Searching crystals that contain calcium for a chosen volume per atom

Which of 11 crystals that contain calcium had a volume per atom of 17.6 Å³, within 0.8 Å³? The volume per atom was calculated for one candidate at a time with PBE in CP2K. The known mean atomic mass of the candidates is shown in the following table.

| candidate | mean atomic mass (u) |
|---|---|
| Ba2CaOsO6 (Fm-3m) | 60.10 |
| Ba2CaHf3O9 (Amm2) | 66.28 |
| CaZrC4 (P-1) | 29.89 |
| CaTe (zinc blende) | 83.84 |
| Ca2VBiO6 (I4/m) | 43.61 |
| SrCaCu2O4 (P4/mmm) | 39.85 |
| CaAl8CdCo2 (Cmmm) | 40.52 |
| Ca2CuO3 (Immm) | 31.95 |
| Ca4AlBi (P4mm) | 66.05 |
| Ca2SnPb3Sb2 (P-4m2) | 133.00 |
| Ca2HfSnO6 (Amm2) | 47.34 |

For crystals that contain calcium, earlier results suggested that a higher mean atomic mass usually meant a larger volume per atom, so the search followed that lead.

First came CaZrC4, and its volume per atom turned out to be 13.3 Å³. Since the value was below the target, CaAl8CdCo2 was tried next, with a higher mean atomic mass of 40.52 u. The result was 18.1 Å³. The match was close enough to 17.6 Å³, and the search among the crystals ended with this one.